Calculations with GFN1-xTB in tblite seek the biaxial strain in the (110) plane at which the maximum zone-centre phonon frequency without LO shift of In2AsP (P-4m2) equals 333.04 cm⁻¹, within 0.60 cm⁻¹. Calculations are available only at -1, 0, +1 and +2 %.

The search starts at 0 %. This gives 326.93 cm⁻¹. The value is below the target. The direction is not yet known, so a second run follows at +2 %. The result is 321.07 cm⁻¹. The value moved away from the target. So -1 %, in the other direction, is tried next. It gives 332.78 cm⁻¹. The value is within the tolerance of the target, so the search stopped.

The runs are collected in the table below. They are listed in the order in which they were carried out.

```
strain (%)  max. phonon at Γ, no LO shift (cm⁻¹)
0                                         326.93
2                                         321.07
-1                                        332.78
```